The pressure is sought at which the lattice parameter c of SiGeO4 (P-6m2) comes to 8.778 Å (tolerance 0.008 Å). Method: r2SCAN in the unnamed plane-wave code. Runs are possible only at 0, 2, 4 and 8 GPa.

At 0 GPa: 8.838 Å.
So far the value is too high, and pressure usually shortens the lattice parameters. This points to 2 GPa, giving 8.797 Å.
Still short of the target, so the next run goes further, to 8 GPa, and gives 8.686 Å.
The target lies between the results at 2 GPa and 8 GPa, so 4 GPa comes next and gives 8.758 Å.
The search ends without a match. The results for 2 GPa and 4 GPa enclose 8.778 Å, yet both miss the tolerance, 2 GPa being closer with 8.797 Å. A straight line gives about 3.0 GPa.